# Picking out one of the crystals that contain beryllium by its density

Out of 13 crystals that contain beryllium, which one has a density of 3.520 g/cm³ within 0.100 g/cm³? Candidates are calculated one at a time with PBE in the unnamed plane-wave code to answer this. For all candidates the mean atomic mass is known in advance, as shown in the following table.

| candidate | structure | mean atomic mass (u) |
|---|---|---|
| BeCd2S3 | P6mm | 55 |
| BeRhS3 | P6/mmm | 42 |
| Be2SbP3 | Cmm2 | 39 |
| BeBr | CsCl type | 44 |
| MgBe2SeS2 | P6/mmm | 31 |
| ZnBe2SO3 | Cm | 23 |
| BeSn3 | Cu3Au type | 91 |
| BeBr2 | P4_2/mnm | 56 |
| BeCoF4 | P4/mmm | 24 |
| ZnBe4Se | P6/mmm | 30 |
| Be2SbCl | Cmmm | 44 |
| Be7Te | P-6 | 24 |
| Be3CdSe4 | I4/mmm | 57 |

Earlier results for crystals that contain beryllium show that those with a higher mean atomic mass mostly have a higher density, which helps guide the choice of the next candidate.

The first candidate is ZnBe2SO3, and its density comes out at 2.773 g/cm³. Being too low, this calls for a candidate with a mean atomic mass that is higher. Be2SbP3, at 39 u, gives 2.416 g/cm³. The result for Be2SbP3 moved away from the target, against the rule of thumb, so the mean atomic mass is evidently not all that matters. The search continues regardless. As the result lies below the target, the search continues with Be3CdSe4, where the mean atomic mass is higher at 57 u, and obtains 4.995 g/cm³. As the result lies above the target, the search continues with BeRhS3, where the mean atomic mass is lower at 42 u, and obtains 3.548 g/cm³. This is the one we were after, which ends the search after four runs.